The goal is the biaxial strain in the (11-20) plane at which AlGaInP3 (P3m1) has a mean nearest-neighbour distance of 2.403 Å, to within 0.001 Å. Each run uses PBEsol in VASP 6.6.1. The available settings are 0, +0.75, +1.5 and +2.25 %. No others can be computed.

We start at 0 % and get 2.384 Å. The result is too low, and stretching a crystal usually moves its atoms apart. So +0.75 % is the next setting. It yields 2.393 Å.

A straight line through the last two results points to +1.58 %. The nearest setting we can use is +1.5 %. It gives 2.403 Å. The target is 2.403 Å, and this result lies within the tolerance. We stop here.